The question is at which strain along [100] under uniaxial stress the transverse strain of In2Ge2O7 (C2/m) reaches -0.57 %, within 0.06 %. I answer it with PBE calculations in Quantum ESPRESSO. The settings open to me are -1.6, -0.8, +0.8 and +1.6 %. Nothing in between can be run.

The first run, at +0.8 %, gives -0.29 %.

It is known that a crystal that is stretched in one direction usually shrinks across it. The value I have is too high, so I stepped to +1.6 % on the appropriate side and obtained -0.57 %. That meets the target within tolerance. I ended the search after two runs.